We looked for the strain along [001] under uniaxial stress that brings the band gap of Zr3HfO8 (P-4m2) to 4.417 eV, with a tolerance of 0.020 eV, using r2SCAN in VASP. The structures we used were relaxed beforehand with a different method, PBE. Our choice was restricted to the settings we could actually run, which were -3, -2, -1 and 0 %.

The first run, at 0 %, gives 4.643 eV. The value from the first run, at the extreme setting, was too high. With only one direction left to go, we moved on to -2 %. This run gave 4.460 eV.

The direction was right but the step too short. At -3 %, further along, the result is 4.353 eV. We could not find a setting that hits 4.417 eV within the tolerance. It sits between the results of the neighbouring settings -3 % and -2 %. Of these, -2 % comes closest with 4.460 eV. Drawing a straight line between them suggests the target would be reached at about -2.4 %.